Which of 11 films that contain phosphorus had an ionisation energy of 5.589 eV, within 0.040 eV? To find out, we calculated the ionisation energy of one candidate at a time, using r2SCAN in VASP. Before these calculations, the crystal structures had been relaxed with PBEsol.

The following table shows the band gap for each candidate, taken from earlier calculations.

| candidate | crystal structure | film | band gap (eV) |
|---|---|---|---|
| AlGaIn3P5(010) | Imm2 | 8.1 Å | 1.421 |
| AlGa4P5(100) | I-4m2 | 5.8 Å | 0.606 |
| Ga2AsP(11-20) | R3m | 3.9 Å | 1.961 |
| AlGa3As2P2(010) | Cm | 7.9 Å | 1.401 |
| InBAsP(11-20) | P3m1 | 5.6 Å | 0.174 |
| Cd2PCl(11-20) | R3m | 8.6 Å | 1.340 |
| AlGaPN(11-20) | P3m1 | 5.2 Å | 1.538 |
| Al5As4P(100) | I-4 | 17.8 Å | 0.506 |
| Li3P(10-10) | P6_3/mmc | 14.6 Å | 0.557 |
| Al4SbAs2P(010) | Cm | 10.2 Å | 0.934 |
| LiZn2AgP2(110) | – | 8 Å, Ag at the surface | 0.769 |

From earlier results we knew that, for films that contain phosphorus, the ionisation energy mostly rose with the band gap. So when we needed a higher ionisation energy, we looked at candidates with a larger band gap.

The first candidate was LiZn2AgP2(110), and its ionisation energy came out as 4.511 eV. This was too low, so next we chose a crystal with a larger band gap: Ga2AsP(11-20), whose band gap is 1.961 eV. It gave 5.615 eV. That was close enough, and we had found the crystal we were after.